## Volume per atom of TaCo3 (R-3m) as a function of strain along [0001] under uniaxial stress

The aim is to find the strain along [0001] under uniaxial stress at which the volume per atom of TaCo3 (R-3m) equals 11.818 Å³ to within 0.020 Å³. Calculations were performed with PBEsol in SIESTA. Within this data set, the setting takes the values 0, +1.5, +3 and +4.5 % only.

Starting at +3 %, the calculation gives 11.725 Å³. The value obtained so far is too low, and stretching a crystal usually gives it more volume. The search therefore moved to +4.5 %, where the result is 11.826 Å³. The deviation from the target of 11.818 Å³ is within the tolerance, and the search ends after two runs.